The aim here is to find the thickness of a film with (010) faces that gives Mg2ZnCdO4 (Amm2) a mean nearest-neighbour distance of 1.958 Å, within 0.002 Å. All runs use r2SCAN, in the unnamed plane-wave code. Values can be obtained at 4, 8, 12 and 16 Å, but not in between.

Starting at 8 Å, the value is 1.924 Å. This is too low. One run does not show which way to go. So a second run is made at 16 Å. It gives 1.966 Å. Since the target lies between the values at 8 Å and 16 Å, the next run is at 12 Å. This gives 1.959 Å. This lies close enough to the target of 1.958 Å. The search stops after three runs.